**Locating a desired shear modulus among crystals of space group P-3m1**

Which of 14 crystals of space group P-3m1 comes to a shear modulus of 99.4 GPa, within 5.0 GPa? Calculations with PET-MAD-S 1.6 in UPET, made one candidate at a time, answer this. For each candidate, the mean nearest-neighbour distance was already available from earlier calculations. These values are as follows.

```json
[
  {"candidate": "GeSn", "mean nearest-neighbour distance (Å)": 2.64},
  {"candidate": "CsTlBr2", "mean nearest-neighbour distance (Å)": 3.44},
  {"candidate": "SrAl2Ga2", "mean nearest-neighbour distance (Å)": 2.71},
  {"candidate": "Ba3ZrSn2O9", "mean nearest-neighbour distance (Å)": 2.24},
  {"candidate": "AlCu2Ag", "mean nearest-neighbour distance (Å)": 2.60},
  {"candidate": "ZnIr2Si2", "mean nearest-neighbour distance (Å)": 2.40},
  {"candidate": "Ta2SnPbS4", "mean nearest-neighbour distance (Å)": 2.58},
  {"candidate": "K2AgBr3", "mean nearest-neighbour distance (Å)": 3.11},
  {"candidate": "Ti2NbN3", "mean nearest-neighbour distance (Å)": 2.13},
  {"candidate": "Ru3WN4", "mean nearest-neighbour distance (Å)": 2.09},
  {"candidate": "La3CdHg2", "mean nearest-neighbour distance (Å)": 3.33},
  {"candidate": "Cs4PdPtC4", "mean nearest-neighbour distance (Å)": 2.23},
  {"candidate": "Ta5VC6", "mean nearest-neighbour distance (Å)": 2.20},
  {"candidate": "CaCd2As2", "mean nearest-neighbour distance (Å)": 2.78}
]
```

In earlier results for crystals of space group P-3m1, those with a larger mean nearest-neighbour distance mostly had a lower shear modulus. I relied on this when choosing the next candidate. A first calculation for AlCu2Ag gave 48.1 GPa. As the result was below the target, the next candidate needed a smaller mean nearest-neighbour distance. Ti2NbN3, with 2.13 Å, gave 134.2 GPa. A straight line through the last two results put the target at a mean nearest-neighbour distance of about 2.32 Å. Of the remaining candidates, Ba3ZrSn2O9 came nearest (2.24 Å) and gave 102.5 GPa. That places the crystal within the tolerance, and the search among the candidates ended there.